To find the pressure that brings the volume per atom of CuI (zinc blende) to 26.392 Å³ (tolerance 0.050 Å³), we ran a series of r2SCAN+D3(BJ) calculations in VASP 6.6.1. Within this study, runs can be made at 0, 0.5, 1 and 2 GPa and at no other setting.

We started at 0 GPa, which gives 26.674 Å³. At this stage the result was too high. It is known that pressure lowers the volume per atom, so 0.5 GPa was chosen next, giving 26.404 Å³. No further settings were tried, as this value falls within the tolerance. The search thus required two runs.